Screening crystals of four elements for a chosen formation energy

The task: find, among 13 crystals of four elements, a crystal whose formation energy is -2.767 eV/atom within 0.100 eV/atom. We run MACE-MPA-0 in MACE, one candidate at a time.

We already have the volume per atom for all candidates from earlier calculations. Here they are.

| candidate | volume per atom (Å³) |
|---|---|
| ZrHfSi2O8 (Amm2) | 11.9 |
| MgZn2CdO4 (I4/mmm) | 11.0 |
| LiLaAg4Ge4 (P4mm) | 21.4 |
| GeSnPb6C6 (R3m) | 20.1 |
| SrAl2GaAs (P3m1) | 23.9 |
| MgSc4ZnO8 (F-43m) | 12.2 |
| CoNiIr2Ru4 (Pmmn) | 13.4 |
| Mg8Te3Se2S3 (Pm) | 28.2 |
| TiCd2GeO6 (R3) | 12.1 |
| Si4Ge2SnC (Cm) | 20.1 |
| Al2Ni2CuAg (Amm2) | 15.7 |
| SrCuSnO4 (I4mm) | 13.0 |
| Ca3HfGeO7 (I4mm) | 13.0 |

In earlier results for crystals of four elements, the formation energy was mostly higher where the volume per atom was larger. This tells us which candidate to try next.

We start with SrCuSnO4: -1.637 eV/atom. Since that is too high, we choose ZrHfSi2O8, with a smaller volume per atom of 11.9 Å³, and obtain -2.783 eV/atom. The search stops with this crystal, since it is the one we were looking for.